**Which share of Zr replaced by Hf brings the mean nearest-neighbour distance of Zr2Ga (I4/mcm) to a set value?**

The task is to find the share of Zr replaced by Hf at which Zr2Ga (I4/mcm) has a mean nearest-neighbour distance of 2.7674 Å, within 0.0020 Å. Calculations with PBEsol in Quantum ESPRESSO provide the answer. You can run the calculation only at 0, 25, 50, 75 and 100 %.

You start at 50 % and obtain 2.7770 Å. Too high, and with only one point you cannot tell the direction. The next run, at 25 %, gives 2.7812 Å. That step made things worse, so you turn back and try 75 %, which yields 2.7677 Å. The value is within the tolerance, and the search ends after three runs.